The question addressed is which biaxial strain in the (001) plane gives W5Mo2 (Fmmm) an in-plane stress of 7.03 GPa to within 1.00 GPa. The answer comes from a series of PET-OMat-S calculations in UPET. Calculations are limited to a fixed set of settings, namely -3, -1.5, +1.5 and +3 %.

A first calculation at +3 % yields 12.64 GPa.

It is known that more stretching needs more tensile stress. With the value so far too high, the workflow continues on the side this indicates and calculates +1.5 %, which yields 6.83 GPa. With this, the target of 7.03 GPa is met within the tolerance, and no further runs are needed.